Using Quantum ESPRESSO 7.5 with PBEsol, I determine at which shear strain between [100] and [010] the band gap of BaSrZr2O6 (Amm2) is 3.178 eV, to within 0.006 eV. The set of settings I can compute is fixed to 0, +1.12, +2.25 and +3.38 %, and no other setting can be checked.

Run 1 is at 0 %. It gives 3.239 eV. I began at the extreme setting of the range. That result was above the target, which leaves only the settings on one side. With +1.12 % I get 3.217 eV. I estimate the target at about +3.1 % with a straight line through the previous two runs. Running at +3.38 %, the nearest setting, I obtain 3.127 eV. From a straight line through the last two results, I expect the target near +2.1 %. At +2.25 %, the nearest setting I can use, the result is 3.176 eV. This is within the tolerance, so I stop here.